To identify a crystal with an ionisation energy of 5.12 eV (tolerance 0.10 eV) among 16 films with (11-20) faces, PBEsol calculations were run in VASP for one candidate at a time. The band gap of each candidate, known from earlier calculations, is listed below.

\begin{tabular}{lrrr}
\hline
candidate & crystal structure & film & band gap (eV) \\
\hline
GaSiO3(11-20) & P-31m & 9.4 Å & 3.27 \\
Ga3As2N(11-20) & P3m1 & 7.5 Å & 0.81 \\
SiGeSn(11-20) & P3m1 & 6.2 Å, H-capped & 1.27 \\
MgZnCd2S4(11-20) & P3m1 & 10.0 Å & 2.08 \\
BaTiSe3(11-20) & P3m1 & 4.5 Å & 1.62 \\
Cd2AsCl(11-20) & R3m & 4.4 Å & 1.87 \\
LiAlS2(11-20) & R3m & 5.6 Å & 2.00 \\
AlGa2AsP2(11-20) & P3m1 & 7.8 Å & 1.08 \\
ScInO3(11-20) & P3m1 & 8.4 Å & 2.13 \\
Y2O3(11-20) & P-3m1 & 5.5 Å & 2.21 \\
Ba2Ag2BiP(11-20) & P-6m2 & 9.4 Å & 0.53 \\
AlInP2(11-20) & P3m1 & 4.0 Å & 2.02 \\
Li2TaNbO6(11-20) & R-3 & 7.7 Å & 2.76 \\
GaP(11-20) & wurtzite & 5.7 Å & 1.03 \\
KInS2(11-20) & R-3m & 3.9 Å & 2.70 \\
ZnSiP2(11-20) & R3m & 7.6 Å & 0.51 \\
\hline
\end{tabular}

Earlier results for films with (11-20) faces had shown a tendency for those with a larger band gap to have a higher ionisation energy as well, and the search made use of this.

The first candidate was AlGa2AsP2(11-20), for which the ionisation energy came out as 5.36 eV.

The value was above the target. A crystal with a smaller band gap, GaP(11-20) at 1.03 eV, was calculated next and yielded 5.68 eV.

The result for GaP(11-20) moved away from the target, against the rule of thumb, so the band gap did not determine the outcome by itself. The search continued. Since the value exceeded the target, the next candidate had a smaller band gap. This was Ba2Ag2BiP(11-20) (0.53 eV), which gave 3.60 eV.

Fitting a straight line to the last two points gave a band gap of roughly 0.90 eV for the target. The candidate nearest to this, Ga3As2N(11-20) (0.81 eV), gave 5.16 eV.

This crystal met the requirement, and the search ended after four runs.